**Finding the share of Ge replaced by Si that gives ZnGeN2 (Pna2_1) a chosen formation energy**

Which share of Ge replaced by Si gives ZnGeN2 (Pna2_1) a formation energy of -0.860 eV/atom within 0.030 eV/atom? Runs with PET-MAD-S 1.6 in UPET answer this. Of all settings, only 0, 25, 50, 75 and 100 % can be used for runs.

At 100 % the value is -1.002 eV/atom. The first run used the extreme setting, and its value was too low, so only settings on one side remain. Next is 50 %, giving -0.685 eV/atom. The last two runs, joined by a straight line, put the target near 78 %. At 75 %, the closest setting available: -0.841 eV/atom. That matches -0.860 eV/atom within tolerance, and the search stops here, after three runs.